This search concerns TiPt3Se7S (Pm). We want the pressure at which its lattice parameter a is 6.2297 Å, within 0.0010 Å. All runs use r2SCAN+D3(BJ) in VASP 6.6.1. Only the settings 0, 1, 2, 3 and 4 GPa can be used for the runs.

At 1 GPa, the first run gives 6.2424 Å.

The current value is too high. Because pressure usually shortens the lattice parameters, the next setting is 3 GPa. This run gives 6.2302 Å. The result at 3 GPa is 6.2302 Å. This is close enough to 6.2297 Å, so we stop here.